### Screening crystals of three elements for a chosen longitudinal speed of sound

I go through 11 crystals of three elements one by one, calculating the longitudinal speed of sound with r2SCAN in the unnamed plane-wave code, until one is within 0.10 km/s of 6.20 km/s. Earlier calculations give the following volume per atom for the candidates:

| candidate | volume per atom (Å³) |
|---|---|
| TiTaMo (P3m1) | 16.716 |
| AgSbO3 (Fd-3m) | 13.601 |
| Rb2SeBr6 (Fm-3m) | 33.383 |
| Cd2SO (P4/mmm) | 16.769 |
| Si2Ge3Sn (Cmc2_1) | 23.430 |
| Nb2VNi (Ama2) | 15.048 |
| Al2HgTe4 (P-42m) | 32.848 |
| AlGa3Co4 (Im-3m) | 11.434 |
| HfGeO4 (P2_1/c) | 10.863 |
| Pb2SeS (P4/mmm) | 28.156 |
| CdHg2Se3 (P3m1) | 29.324 |

For crystals of three elements, earlier results suggest that the longitudinal speed of sound is mostly lower where the volume per atom is larger. I pick candidates on that basis. I start with AgSbO3: 6.05 km/s. Since the value is too low, I pick AlGa3Co4, whose volume per atom is smaller at 11.434 Å³. Result: 6.23 km/s. The search ends with AlGa3Co4 at 6.23 km/s, in two runs.